Which of 11 crystals of space group C2/m has a mean nearest-neighbour distance of 2.72 Å, within 0.03 Å? The mean nearest-neighbour distance is calculated for one candidate at a time, with PET-OMat-S in UPET 0.3.1.

For each candidate, the known mean atomic mass is shown in the table.

```
candidate      mean atomic mass (u)
YSc2In2N5                     47.85
Mo3Si4Ge2                     60.61
TaAlO4                        45.32
NiCuAg2Au4Sn4                133.39
RbKLa2S4                      66.33
LiFeS2                        31.73
CsKCr4As4                     67.97
Si4Sn                         46.21
NaLiNi2O4                     26.41
Ni2Cu3                        61.60
Au4Mo                        176.77
```

For crystals of space group C2/m, earlier results link the mean atomic mass and the mean nearest-neighbour distance. A higher mean atomic mass mostly means a larger mean nearest-neighbour distance. The choice of candidates follows this rule. First, LiFeS2 is calculated. The result is 2.36 Å. This is too low, so the next candidate has a higher mean atomic mass: CsKCr4As4, with 67.97 u. It gives 2.63 Å. The result is below the target. The next choice is NiCuAg2Au4Sn4, with a higher mean atomic mass of 133.39 u. It gives 2.74 Å. This crystal meets the target. The search took three runs.